## Target density of ZnCdSeS (Pmm2): search over biaxial strain in the (010) plane

Sought: the biaxial strain in the (010) plane at which ZnCdSeS (Pmm2) has a density of 5.05 g/cm³, within 0.01 g/cm³. Calculated with Stillinger-Weber in LAMMPS. Calculations can be run at -1, 0, +1 and +2 % only.

A first run at -1 % yields 5.12 g/cm³.

The current value is too high. It is known that stretching a crystal usually lowers its density. The next setting is therefore 0 %, giving 5.05 g/cm³. This meets the target within the tolerance. The search ends after two runs.